**Finding the biaxial strain in the (100) plane at which HfTi5C3N3 (Cm) reaches a set density**

At which biaxial strain in the (100) plane does the density of HfTi5C3N3 (Cm) come to 6.476 g/cm³? The tolerance is 0.020 g/cm³. Runs are done with PBEsol in VASP 6.6.1. Calculations can be done for 0, +1.2, +2.4 and +3.6 % and for no other settings.

Run 1, at 0 %: 6.857 g/cm³. Stretching a crystal usually lowers its density. The value so far is too high. So +2.4 % is tried next. It gives 6.604 g/cm³. By a straight line through the last two results, the target lies near +3.6 %. +3.6 % is the closest setting available. It yields 6.484 g/cm³. This lies within the tolerance. The search ends.